At which share of Bi replaced by Si does the lattice parameter a of LuBi (rock salt) come to 6.1020 Å? The answer is found by calculations with PBEsol in VASP. A deviation of up to 0.0060 Å is accepted. Runs are possible only at the following settings: 0, 6.25, 12.5 and 25 %.

The first run is at 0 %. It gives 6.1322 Å. The first run used the setting at one end of the range, and its value is too high. Only settings on one side of it remain. The next run uses 6.25 %. It gives 6.1057 Å. This value lies within the tolerance. The search is complete after two runs.